Here I try to find, out of 15 crystals of three elements, one whose estimated Vickers hardness is 4.0 GPa within 0.3 GPa. Each candidate is calculated separately with PBEsol in GPAW.

From earlier calculations, I already have the bulk modulus for every candidate:

| candidate | bulk modulus (GPa) |
|---|---|
| GaInSb2 (P-4m2) | 48.03 |
| Ga6SbAs5 (P31m) | 66.98 |
| Ga2SbAs (P3m1) | 59.64 |
| GaAlP2 (P-4m2) | 86.94 |
| B3SbAs2 (I-4m2) | 127.19 |
| InBSb2 (P-4m2) | 63.54 |
| GaAlSb2 (P-4m2) | 53.88 |
| Al5As4P (Imm2) | 75.06 |
| Ga5InAs6 (P3m1) | 65.77 |
| InAlN2 (P3m1) | 163.33 |
| Al3Sb2As (P3m1) | 58.53 |
| AlGa3Sb4 (P-43m) | 53.76 |
| Al3AsP2 (I-4m2) | 81.80 |
| AlGa4As5 (I-4) | 71.10 |
| Al2InSb3 (Imm2) | 48.65 |

For crystals of three elements, a higher bulk modulus has mostly gone with a higher estimated Vickers hardness in earlier results, and this guided my choice.

I start with Ga5InAs6, whose estimated Vickers hardness comes out at 5.5 GPa. The result is too high. I move to a lower bulk modulus and try AlGa3Sb4 (53.76 GPa), which gives 4.6 GPa. To bring the value down, I pick GaInSb2, with a lower bulk modulus (48.03 GPa), and get 3.6 GPa. That is too low, so I take a crystal with a higher bulk modulus next: Al2InSb3, with 48.65 GPa. It gives 4.0 GPa. It matches the target of 4.0 GPa, so the search ends with this crystal.